Among 8 crystals of space group Im-3m that contain silver, one with a heat capacity at 300 K of 25.0 J/(K·mol of atoms), within 0.1 J/(K·mol of atoms), is sought. Calculations use PBEsol in VASP, for one candidate at a time. For each candidate, the mean nearest-neighbour distance is known from earlier work. The table collects these results.

```
candidate  mean nearest-neighbour distance (Å)
YSc3Ag4                                   2.98
Mg3CdAg4                                  2.85
Mg4TlAg3                                  2.91
Mg4Ag3Au                                  2.83
Sc4Ag3Rh                                  2.88
Mg4AgAu3                                  2.82
Sc4Cu3Ag                                  2.82
Sc4AgRh3                                  2.80
```

Among crystals of space group Im-3m that contain silver, earlier results link a larger mean nearest-neighbour distance to a higher heat capacity at 300 K in most cases. This guides the search.

The first candidate is Sc4Ag3Rh. Its heat capacity at 300 K comes out at 25.2 J/(K·mol of atoms).

Too high. The next candidate should have a smaller mean nearest-neighbour distance. Mg3CdAg4, at 2.85 Å, gives 25.0 J/(K·mol of atoms).

This crystal meets the target of 25.0 J/(K·mol of atoms). No more candidates need testing.